Finding the strain along [0001] under uniaxial stress that gives WN2 (P6_3/mmc) a chosen maximum zone-centre phonon frequency without LO shift

To find where the maximum zone-centre phonon frequency without LO shift of WN2 (P6_3/mmc) equals 1087 cm⁻¹ within 9 cm⁻¹, we vary the strain along [0001] under uniaxial stress and calculate each setting with PBE in VASP. We compute this quantity only at -2.4, -1.2, 0, +1.2 and +2.4 %.

The search begins at +2.4 %, which yields 1001 cm⁻¹. Because the first run sits at an extreme setting and its value falls short of the target, every remaining candidate lies on one side. The next run uses +1.2 % and yields 1048 cm⁻¹.

From a linear estimate, the target lies at about +0.2 %. The nearest setting we can use is 0 %, and it yields 1093 cm⁻¹. This run satisfies the tolerance and completes the search.

The following table collects every run in the order we carried it out.

| strain (%) | max. phonon at Γ, no LO shift (cm⁻¹) |
|---|---|
| 2.4 | 1001 |
| 1.2 | 1048 |
| 0 | 1093 |